The aim here is to find the thickness of a film with (100) faces at which the band gap of ZnGeN2 (Pna2_1) equals 1.23 eV to within 0.01 eV. The calculations use PBE as implemented in SIESTA. Structural relaxation preceded these calculations and was performed with PBEsol. Calculations are available only at 5.4, 8.2, 10.9 and 13.6 Å.

Beginning at 13.6 Å, the calculation returns 1.21 eV. A value that is too low at the extreme setting of the range leaves only one direction open. The search continued with 10.9 Å and obtained 1.23 eV. With this result inside the tolerance, the search is complete.